## Control of the volume per atom of ZnCoO3 (R-3) through the strain along [0001] under uniaxial stress

I searched for the strain along [0001] under uniaxial stress at which the calculated volume per atom of ZnCoO3 (R-3) equals 9.687 Å³ within 0.005 Å³. All runs used MACE-MPA-0 in MACE. Only a fixed set of settings could be run, namely -1, -0.5, 0, +0.5 and +1 %.

At +1 %, the first calculation yielded 9.733 Å³. The last result was too high, and because stretching a crystal usually gives it more volume, the following run used +0.5 %. It returned 9.709 Å³. According to a linear estimate, the target lies at about +0.04 %. The run at 0 %, as close to this as the settings allow, gave 9.684 Å³. The result meets the target of 9.687 Å³ within the tolerance, which ended the search after three runs.